At which pressure does the lattice parameter a of SiPbP2 (R3m) reach 3.639 Å, within 0.005 Å? To answer this, we ran PET-OMAD-S+D3(BJ) calculations in UPET. Keep in mind that results exist only at 0, 1, 2 and 4 GPa.

A first calculation at 0 GPa comes out at 3.683 Å. The value so far is too high. Since pressure usually shortens the lattice parameters, the next setting to try is 2 GPa, which gives 3.629 Å. The results at 0 GPa and 2 GPa bracket the target, so 1 GPa is next. It gives 3.655 Å. This search has no setting that works. The target of 3.639 Å sits between the results for 1 GPa and 2 GPa, which are next to each other among the available settings, and neither is close enough. Of the two, 2 GPa comes nearest with 3.629 Å. A linear interpolation gives about 1.6 GPa for the target.